The target is a volume per atom of 9.648 Å³ for CrFeO3 (R-3), within 0.020 Å³. The setting to vary is the biaxial strain in the (0001) plane. Each run uses r2SCAN in the unnamed plane-wave code. Runs are possible only at -2, -1, 0, +1 and +2 %.

We begin at 0 % and get 9.840 Å³. So far the value is too high. Since stretching a crystal usually gives it more volume, we move to -1 %. The result is 9.737 Å³. A linear estimate from the last two runs gives about -1.9 %. The closest setting we can use is -2 %. The result is 9.635 Å³. This is within the tolerance. The search ends.